We looked for an effective hole mass of 2.3 mₑ, within 0.1 mₑ, among 8 crystals that contain yttrium. One candidate at a time was calculated with PBE in CP2K. Earlier calculations provide the band gap for every candidate. These values are given in the following table.

```
candidate         band gap (eV)
LaYH2O4 (P-1)               4.0
YAlGa4N6 (Cm)               2.0
YCr2BiO6 (R3)               1.0
LuYV2O8 (I-4)               2.6
LaYP2O8 (I-4m2)             5.4
YScAl2N4 (P-42m)            1.8
Y2Te2O (P-6m2)              0.6
YAl4N5 (I4/m)               2.5
```

For crystals that contain yttrium, earlier results indicate that the effective hole mass is mostly larger where the band gap is larger. The choice of candidates follows this trend.

For the first candidate, YAlGa4N6, the effective hole mass came out as 1.5 mₑ.

The value was too low. The next candidate, LuYV2O8, has a larger band gap of 2.6 eV, and it gave 2.1 mₑ.

Since the value was below the target, we chose a crystal with a larger band gap. The choice was LaYH2O4, at 4.0 eV, which gave 2.3 mₑ.

It is therefore the crystal that was looked for. The search required three runs.